At what thickness of a film with (11-20) faces does the work function of TiSiN2 (R-3m) reach 3.989 eV, within 0.009 eV? Calculations with PBE in Quantum ESPRESSO answer the question. Runs were possible at a fixed set of values, namely 4.2, 5.6, 6.9 and 8.3 Å.

A first run at 6.9 Å returns 4.096 eV. The result lies above the target. A second run, at 5.6 Å, is needed to find the direction. It yields 4.089 eV. Right direction, not far enough. The search continues at 4.2 Å, which yields 3.991 eV. This meets the target closely enough, and the search ends.